Tuning the strain normal to the plane of PbO2 (Pa-3) by biaxial strain in the (001) plane

At which biaxial strain in the (001) plane does the strain normal to the plane of PbO2 (Pa-3) come to 0.5 %? The answer is found by calculations with MACE-MPA-0 in MACE 0.3.16. A deviation of up to 0.1 % is accepted. Calculations are restricted to the settings -1, -0.5, +0.5 and +1 %.

The starting setting is +1 %. The calculated value there is -1.0 %. The value so far is too low. Since a crystal that is stretched in a plane usually gets thinner across it, the next setting is taken from the side this points to. That setting is +0.5 %. It gives -0.5 %. A straight line through the last two runs reaches the target at about -0.50 %. The nearest available setting is -0.5 %. The run at -0.5 % gives 0.5 %. The result matches the target of 0.5 % within the tolerance. No further runs are needed.